We screen 16 crystals that contain chlorine for a band gap of 1.233 eV, allowing 0.200 eV, with sequential WC calculations in Quantum ESPRESSO. The crystal structures come from a prior relaxation with PBEsol.

The table below lists the mean atomic mass, which we know in advance for all candidates.

```
candidate     structure  mean atomic mass (u)
La2Br3Cl3            Pm                  78.0
PbCl2              Pnma                  92.7
Zn2Hg2P2BrCl       P3m1                  88.7
BaPbCl6            R-3m                  69.7
LiAgCl2          P4/mmm                  46.4
Cs2GeSnCl6       P4/mmm                  67.0
Cs2TiPCl          P-6m2                  76.0
Na3BrCl2           Immm                  36.6
Cs2BrClO6            Cm                  47.7
Sr4Mg2P3Cl3        C2/m                  49.9
Na3Li3Br2Cl4       C2/m                  32.6
Li3BrCl2           Immm                  28.6
NaAgCl2          P4/mmm                  50.4
Na2BH4ClO4       P4/nmm                  13.4
K2CdHgCl6        P4/mmm                  60.4
YZrHCl              R3m                  54.1
```

The choice of candidates follows a trend seen in earlier results for crystals that contain chlorine. In these, a higher mean atomic mass usually comes with a smaller band gap. The search begins with Cs2GeSnCl6, which yields 0.214 eV. This is too low, so we turn to a crystal with a lower mean atomic mass: K2CdHgCl6, with a mean atomic mass of 60.4 u, gives 0.000 eV. The rule of thumb fails for K2CdHgCl6, whose result lies further from the target. The mean atomic mass alone thus does not determine the result, and we continue. Since the result is too low, the next candidate has a lower mean atomic mass. Cs2BrClO6 (47.7 u) gives 4.001 eV. A straight line through the last two results puts the target at a mean atomic mass of about 56.5 u. Of the remaining candidates, YZrHCl comes closest (54.1 u) and gives 0.000 eV. From a straight line through the two most recent results, the target corresponds to a mean atomic mass of about 52.1 u. The closest remaining crystal is NaAgCl2 (50.4 u), with a result of 1.123 eV. The value matches the target of 1.233 eV within the tolerance, so this crystal ends the search after five runs.